For CrSb (NiAs type) we ask which pressure gives a lattice parameter c of 5.4723 Å within 0.0090 Å. The answer comes from a series of LDA calculations carried out in VASP. The available settings are 0, 5, 10 and 15 GPa, and no others can be used for a run.

The starting run at 0 GPa comes out at 5.6184 Å. The current value is too high, and since pressure usually shortens the lattice parameters, we choose 5 GPa for the next run. It yields 5.5514 Å. Drawing a straight line through the last two points, we expect the target at about 10.9 GPa. At 10 GPa, the nearest setting we can use, the result is 5.4972 Å. Right direction, not yet far enough. Going on to 15 GPa gives 5.4528 Å. The target of 5.4723 Å falls between the results for 10 GPa and 15 GPa, but both miss it by more than the tolerance. Of the two, 15 GPa is closer, giving 5.4528 Å. Interpolating linearly between them, we would reach 5.4723 Å at about 12.8 GPa.